Search among crystals that contain phosphorus for a wanted band gap

Calculations with LDA (FLEUR MaX-R8.1) were run on one candidate after the other to find which of 10 crystals that contain phosphorus has a band gap of 2.05 eV, with a tolerance of 0.05 eV. Prior to computing the properties, each structure was relaxed with PBEsol.

Below, the candidates are listed together with their mean atomic mass, which is known beforehand.

| candidate | structure | mean atomic mass (u) |
|---|---|---|
| Mg3PH3 | Pm-3m | 15.27 |
| Sr2PBr | R-3m | 71.53 |
| LaP | rock salt | 84.94 |
| AlInP2 | Pmc2_1 | 50.94 |
| AlGa2InP4 | Amm2 | 50.64 |
| ZrP | rock salt | 61.10 |
| Sn2Pb2P2BrCl | P2/m | 103.64 |
| AlGaInP3 | P3m1 | 50.74 |
| Ca6As2PI3 | C2/m | 66.83 |
| BaSrPCl | P4/mmm | 72.84 |

Among crystals that contain phosphorus, a higher mean atomic mass has mostly gone with a smaller band gap in earlier results, and the choice of candidates follows this trend.

1. The first candidate is Ca6As2PI3, with a calculated band gap of 1.37 eV.
2. Below target. Next is AlGa2InP4, chosen for its lower mean atomic mass (50.64 u), with the result 1.00 eV.
3. Contrary to the rule of thumb, the value for AlGa2InP4 lies further from the target, which indicates that the mean atomic mass alone does not decide the outcome. Since the value falls short, a candidate with a lower mean atomic mass comes next. That is Mg3PH3 (15.27 u), which gives 2.07 eV.

This matches 2.05 eV within the tolerance, and the search ends with this crystal.